The question here is which pressure brings the lattice parameter b of Si5Ge2Sn2C (Imm2) to 3.792 Å within 0.004 Å, and we address it with PBEsol in the unnamed code. Runs were possible at 0, 1.5, 3 and 6 GPa and at no other settings, which limits the question to these points.

The search opens with a run at 3 GPa, which gives 3.830 Å.
The value so far was too high. Because pressure usually shortens the lattice parameters, the next run used 6 GPa, which gave 3.792 Å.
The result falls within the tolerance, which ends the search after two runs.